Target: a volume per atom of 24.532 Å³ for GaSe (P6_3/mmc), give or take 0.050 Å³. The setting to find is the biaxial strain in the (0001) plane. Calculations are done with PBE+D3(BJ) in VASP. The available settings are -1, 0, +1 and +2 %. There are no runs at any other setting.

Starting point: +2 %, which gives 25.245 Å³. Current value: too high. The physics says that stretching a crystal usually gives it more volume, so the next setting is +1 %, and it yields 24.891 Å³. Draw a straight line through the last two points: it hits the target near 0.0 %. We take 0 %, the closest setting, and get 24.530 Å³. This lies within the tolerance of the target, and the search is done.